**A search among crystals that contain aluminium for a given band gap: progress report**

We are looking for a crystal among 10 crystals that contain aluminium whose band gap is 0.88 eV, to within 0.07 eV. Each candidate is calculated with LDA in Quantum ESPRESSO 7.5, one after the other. We did not relax the structures with the same method. They had been relaxed with PBE before these calculations. To guide the choice, the table gives the mean atomic mass of every candidate, which we already have.

| candidate | structure | mean atomic mass (u) |
|---|---|---|
| Cr4AlCuS8 | F-43m | 39.6 |
| Al4SbAsP2 | R3m | 45.8 |
| Sc2Al3InN6 | C2/m | 30.8 |
| AlGa2Sb3 | Imm2 | 88.6 |
| Sc2AlInN4 | P2/m | 36.0 |
| AlCo2Sb | Pmn2_1 | 66.7 |
| ScAl2InO6 | P2_1/c | 31.0 |
| AlInP2 | R3m | 50.9 |
| AlNi | R-3m | 42.8 |
| AlIn2P3 | P3m1 | 58.3 |

Within crystals that contain aluminium, earlier results link a higher mean atomic mass to a smaller band gap in most cases. This relation shapes the choice of candidates. Our first calculation was for Sc2Al3InN6. Its band gap is 1.84 eV. Too high. We therefore moved to a higher mean atomic mass and took AlInP2, with 50.9 u. It yields 1.21 eV. Drawing a straight line through the last two results, we expect the target at a mean atomic mass of roughly 61.4 u. AlIn2P3, with 58.3 u, is the nearest remaining candidate and gives 0.84 eV. This is within the tolerance, so this crystal is the one sought.